# Finding a crystal with a given longitudinal speed of sound among crystals that contain antimony

The question here is which of 11 crystals that contain antimony has a longitudinal speed of sound of 4.859 km/s, within 0.060 km/s. The longitudinal speed of sound is calculated with r2SCAN in GPAW, one candidate at a time. For all candidates the mean atomic mass is already known. It is listed here.

| candidate | mean atomic mass (u) |
|---|---|
| Al2SbAs (P-4m2) | 62.66 |
| NaLi5Sb2 (P3m1) | 37.65 |
| Al4Bi2SbAs (P-42m) | 90.32 |
| SnSb (rock salt) | 120.23 |
| ZnSiSbAs (I2_12_12_1) | 72.54 |
| YPtSb (half-Heusler) | 135.25 |
| KSnSb (P6_3mc) | 93.19 |
| InAlSb2 (P3m1) | 96.33 |
| ZnGeSbP (I2_12_12_1) | 72.69 |
| AlB3Sb4 (Amm2) | 68.31 |
| LiScRhSb (F-43m) | 69.14 |

Earlier results for crystals that contain antimony show that those with a higher mean atomic mass mostly have a lower longitudinal speed of sound. This guides the choice of the next candidate.

Starting with KSnSb, we obtain 3.248 km/s.

Since the value falls short of the target, Al2SbAs was taken next because of its lower mean atomic mass of 62.66 u. The result is 5.373 km/s.

From a linear estimate based on the last two results, the target should lie at a mean atomic mass of roughly 70.04 u. We take LiScRhSb, whose mean atomic mass of 69.14 u is nearest, and get 5.268 km/s.

The value is too high, which points to a higher mean atomic mass. The next choice, Al4Bi2SbAs at 90.32 u, yields 4.307 km/s.

A straight line through the two latest results meets the target at a mean atomic mass of about 78.15 u, so the next candidate is ZnGeSbP, at 72.69 u. It yields 4.843 km/s.

This is the crystal we were looking for, and the search ends here.